**Picking out one of the crystals of space group Im-3m by its formation energy**

We search 12 crystals of space group Im-3m for a formation energy of -2.39 eV/atom, within 0.10 eV/atom, calculating one candidate at a time with PBE+U in VASP.

The table lists the mean atomic mass of each candidate, which we already know.

| candidate | mean atomic mass (u) |
|---|---|
| Rb4Mn3ZnF12 | 40.00 |
| Eu3Ni6Si2 | 78.56 |
| Cs4Fe3NiF12 | 49.29 |
| K4ZnNi3F12 | 31.29 |
| Gd4Ga6NiSi6 | 74.97 |
| Eu4Ir7As6 | 141.35 |
| Cs4Co3NiF12 | 49.76 |
| Li2Eu3Ni6 | 74.72 |
| Eu4Rh7Pb6 | 151.26 |
| Eu6Al4Pt13 | 154.60 |
| Eu3Zn6Ge2 | 90.31 |
| Na4NiCu3F12 | 28.46 |

Earlier results for crystals of space group Im-3m show that those with a higher mean atomic mass mostly have a higher formation energy. We use this to guide the choice. For Eu4Ir7As6, our first candidate, the formation energy is -0.54 eV/atom. Since the value lies above the target, we move to a lower mean atomic mass and take Li2Eu3Ni6, at 74.72 u. It yields 0.00 eV/atom. Contrary to the rule of thumb, Li2Eu3Ni6 takes us further from the target. Clearly, the mean atomic mass is not all that counts. We need a lower value, so we choose Na4NiCu3F12, with a lower mean atomic mass of 28.46 u. Its result is -2.33 eV/atom. That value matches the target, -2.39 eV/atom, and the search ends after three runs.